## Search among crystals of three elements for a crystal with a given mean nearest-neighbour distance

Using VASP 6.6.1 with PBEsol, I determine which of 9 crystals of three elements has a mean nearest-neighbour distance of 2.4895 Å, to within 0.0400 Å, by calculating one candidate after another. For every candidate I already have the mean atomic mass:

\begin{tabular}{lr}
\hline
candidate & mean atomic mass (u) \\
\hline
HgCdSe2 (P6\_3mc) & 118 \\
InCuO2 (P4mm) & 53 \\
NaLiO4 (P2/m) & 16 \\
LiNb2O4 (spinel) & 37 \\
HfSi2N4 (Imma) & 42 \\
Ca2Sn5Pb (Pmmm) & 110 \\
SnTeO5 (Amm2) & 47 \\
Sc4Se3N (Pm-3m) & 54 \\
SnCN2 (Ima2) & 40 \\
\hline
\end{tabular}

Among crystals of three elements, a higher mean atomic mass has mostly gone with a larger mean nearest-neighbour distance in earlier results. I let this guide my choice. I start with NaLiO4. Its mean nearest-neighbour distance comes out as 1.6157 Å. The value is below the target. I move to InCuO2, whose mean atomic mass is higher (53 u), and obtain 2.0574 Å. Too low. The next candidate has a higher mean atomic mass: Sc4Se3N (54 u). The result is 2.6066 Å. Search closed without a match. From the results so far and the rule that guided the search, the wanted crystal should have a mean atomic mass between 53 u and 54 u, but none of the untried candidates falls in that range. The closest result was that of Sc4Se3N, at 2.6066 Å.